# Crystals of two elements with a chosen mean nearest-neighbour distance

The task is to find, among 11 crystals of two elements, one with a mean nearest-neighbour distance of 1.83 Å, within 0.04 Å. Candidates are calculated one by one with SevenNet-0 in SevenNet.

For each candidate the mean atomic mass is available in advance:

```
candidate,structure,mean atomic mass (u)
As3N5,Imm2,36.85
Zr2Cu,I4/mmm,82.00
In2Cu,I4/mcm,97.73
W2Mo,CdI2 type,154.54
Hf4N3,I4/mmm,108.00
SnSb,zinc blende,120.23
PbF2,fluorite,81.73
BeS,wurtzite,20.54
Mo2C,Fd-3m,67.97
In2Au,antifluorite,142.20
LaB6,Pm-3m,29.11
```

In crystals of two elements, the mean nearest-neighbour distance is mostly larger where the mean atomic mass is higher. Earlier results show this, and we use it to choose. The search begins with In2Au, whose mean nearest-neighbour distance is 2.90 Å. The result is above the target. So the next pick is LaB6, with a lower mean atomic mass of 29.11 u. It gives 1.86 Å. The tolerance is met, so this is the crystal we wanted.